Setting the volume per atom of Cu2PbO2 (C2/c) by adjusting the biaxial strain in the (010) plane

The aim is to find the biaxial strain in the (010) plane at which the volume per atom of Cu2PbO2 (C2/c) equals 15.626 Å³ to within 0.010 Å³. I use PBE calculations carried out with VASP. Calculations were feasible at -2.25, -1.5, -0.75 and 0 % and at no other setting.

I begin at 0 %, where I find 15.782 Å³. At this point my result was too high. It is known that stretching a crystal usually gives it more volume, so the next setting I chose was -1.5 %, and it yielded 15.624 Å³. The result agrees with 15.626 Å³ within the tolerance, which concluded the search. In total I made two runs.